## Searching crystals of three elements for a target maximum zone-centre phonon frequency without LO shift

The aim was to find, among 11 crystals of three elements, a crystal whose maximum zone-centre phonon frequency without LO shift equals 268 cm⁻¹ to within 10 cm⁻¹. Each candidate was calculated in turn using SevenNet-0 in SevenNet. The table below gives the volume per atom of every candidate as known from previous calculations.

| candidate | structure | volume per atom (Å³) |
|---|---|---|
| Mg2ZnS3 | P-3m1 | 17.4 |
| Mg3ZnO4 | Pm-3m | 9.8 |
| LiAuCl2 | R-3m | 19.6 |
| Mg2Zn3O5 | Imm2 | 12.4 |
| Si7SnC8 | Pm | 11.2 |
| KTlF4 | I4/mcm | 16.5 |
| Hf2Ta5C7 | I4/mmm | 11.6 |
| HfTa3O8 | P4/mmm | 10.6 |
| Al3GaSe6 | Cm | 22.9 |
| Fe2CoPd | P4/mmm | 12.7 |
| BeFeNi2 | P4/mmm | 10.2 |

The selection relied on a trend seen in earlier results for crystals of three elements, in which a larger volume per atom usually accompanies a lower maximum zone-centre phonon frequency without LO shift. For the first candidate, Mg2ZnS3, the calculation gave 315 cm⁻¹. The result lies above the target. The next candidate, LiAuCl2, has a larger volume per atom (19.6 Å³) and gave 264 cm⁻¹. This crystal thus satisfies the target of 268 cm⁻¹ and concludes the search.